### Finding a crystal with a given density among crystals that contain selenium

Which of 11 crystals that contain selenium has a density of 5.8 g/cm³, within 0.1 g/cm³? To find out, we calculate the density with MACE-MPA-0 in MACE 0.3.16, one candidate at a time. The table below gives the known mean atomic mass of each candidate.

```
candidate	mean atomic mass (u)
MgZn3Hg2Se6 (P1)	91.29
La2NiP2Se (P-6m2)	79.57
Pb8Se5S3 (Pmm2)	134.29
LaScTa2Se8 (Cm)	98.13
Mg4Te2SeS (P-42m)	57.93
Al2Ag2SeS3 (C2)	55.61
CdPb3Se4 (C2/m)	131.24
Zn3CdSeS3 (Amm2)	60.46
Ca3SnSe4 (Pmmm)	69.35
ZnPbSe2 (P4/mmm)	107.63
InAuSeS (I2_12_12_1)	105.71
```

Our choice was guided by earlier results for crystals that contain selenium, which show that those with a higher mean atomic mass mostly also have a higher density.

We begin the search with Al2Ag2SeS3 and obtain a density of 4.1 g/cm³. Since we are below the target, we look for a higher mean atomic mass. For MgZn3Hg2Se6 it is 91.29 u, and the result is 5.7 g/cm³. This is the crystal we were looking for, so the search ends here after two runs.